To find the biaxial strain in the (0001) plane for which the minimum direct gap of TiSn2Se3S3 (P3m1) equals 1.029 eV within 0.007 eV, we run a series of HSE06 calculations in the unnamed plane-wave code. The structures used here come from a prior relaxation with PBE+D3(BJ). Runs are only possible at the following settings: -2.25, -1.5, -0.75 and 0 %.

The first run, at -1.5 %, gives 0.981 eV. The result lies below the target. To learn which way to go, we add a run at -0.75 %, which gives 1.027 eV. At -0.75 % the result of 1.027 eV is close enough to 1.029 eV, so we stop here after two runs.